## Selecting one of the crystals of space group P4/mmm by its minimum direct gap

Calculations with RPBE in PySCF search 10 crystals of space group P4/mmm for a minimum direct gap of 1.52 eV, within 0.10 eV. One candidate is calculated at a time. The calculations used structures relaxed beforehand with PBEsol.

The table below gives the known mean atomic mass of every candidate.

| candidate | mean atomic mass (u) |
|---|---|
| Cs3I2Br | 122.1 |
| Ca3BN3 | 24.7 |
| LiAgCl2 | 46.4 |
| ZrTiSn2O6 | 47.3 |
| ZrHfSn2O6 | 60.3 |
| TiSnPb2O6 | 67.7 |
| ScAlN2 | 25.0 |
| SrTi2PbO6 | 48.7 |
| BaTi2PbO6 | 53.6 |
| HfTiPb2O6 | 73.7 |

In crystals of space group P4/mmm, the mean atomic mass and the minimum direct gap mostly rise together, as earlier results show. Those with a higher mean atomic mass thus tend to have a larger minimum direct gap. This guided the search. The search starts with ZrTiSn2O6. The result is 1.20 eV. This falls short of the target. BaTi2PbO6 is chosen next, since its mean atomic mass of 53.6 u is higher. The result is 1.53 eV. This crystal is therefore the one sought.